# Search over strain along [010] under uniaxial stress for a target mean nearest-neighbour distance in Zr2TiTaSi4 (Pmm2)

The task for Zr2TiTaSi4 (Pmm2) is to find the strain along [010] under uniaxial stress that brings its mean nearest-neighbour distance to 2.637 Å, within 0.001 Å, using PET-OMAD-S calculations in UPET 0.3.1. Only 0, +0.8, +1.6 and +2.4 % are available as settings for the runs.

Run 1, at 0 %, comes out at 2.626 Å. Result too low at this point. It is known that stretching a crystal usually moves its atoms apart. Following that, +0.8 % was tried and gave 2.631 Å.

A straight line through the last two runs reaches the target near +1.76 %. The nearest available setting is +1.6 %, which gives 2.637 Å. Close enough to 2.637 Å. Done after three runs.